# Share of N replaced by C as a means to set the distance to the site's neighbours of InN (wurtzite)

The aim here is to find the share of N replaced by C that gives InN (wurtzite) a distance to the site's neighbours of 2.1728 Å, within 0.0020 Å. All runs use r2SCAN, in VASP 6.6.1. The available runs are limited to 0, 5.56, 12.5 and 25 %.

The first run, at 25 %, gives 2.2154 Å. Too high a result at the end of the range leaves only one direction open. The first run gave such a result. The next run therefore uses 12.5 %. It yields 2.1800 Å.

The direction was right, but the step was too small. A run further on, at 5.56 %, gives 2.1771 Å. This is closer, but still short of the target. The next run goes on to 0 %. It gives 2.1660 Å. The search ends without a match. 0 % and 5.56 % are adjacent settings, and their results bracket 2.1728 Å. Neither is close enough. 5.56 % comes closest, at 2.1771 Å. Between the two, a straight line crosses 2.1728 Å at about 3.4 %.